**Which biaxial strain in the (100) plane gives Ba2TaAlO6 (P4/mmm) the right strain normal to the plane**

So, for Ba2TaAlO6 (P4/mmm): which biaxial strain in the (100) plane brings its strain normal to the plane to 1.4 %, to within 0.1 %? We'll work it out with PBEsol, using Quantum ESPRESSO. Keep in mind that the choices are -2, -1, +1 and +2 %. We can't do a run at any other setting.

Our first run is at −1 %, and it comes out at 0.6 %.

The value so far is too low, and we know that a crystal that is stretched in a plane usually gets thinner across it. That points us to −2 %, which gives 1.3 %.

So we're within the tolerance, and that ends the search.